Screening crystals of four elements by formation energy

The task is to find which of 10 crystals of four elements has a formation energy of -2.025 eV/atom, within 0.080 eV/atom. The formation energy is calculated for one candidate at a time, with PBEsol in Quantum ESPRESSO.

The table below shows the mean nearest-neighbour distance for each candidate. These values come from earlier calculations.

```
candidate            mean nearest-neighbour distance (Å)
NiAgAsCl (R3m)                                      2.39
MgPbSeS (P3m1)                                      2.57
V2ZnCdO7 (C2)                                       1.78
SrCaCu4Si4 (Cmmm)                                   2.53
GaIn3SbN3 (Pmm2)                                    2.18
HfTiNbC3 (I4mm)                                     2.17
ZrHfSn2O8 (P-4m2)                                   2.05
ScAl2Ga3N6 (P3m1)                                   1.94
Na4Li8Hg3Pb (Pm-3m)                                 2.96
AlGa3P3N (Pmm2)                                     2.21
```

The candidates are crystals of four elements. For such crystals of four elements, earlier results link a larger mean nearest-neighbour distance with a higher formation energy in most cases. The choice relies on this link. First candidate: GaIn3SbN3. The calculation gives 0.060 eV/atom. The result is too high. Next comes V2ZnCdO7, with a smaller mean nearest-neighbour distance of 1.78 Å. Its value is -2.022 eV/atom. That is the crystal looked for. No further candidates are needed.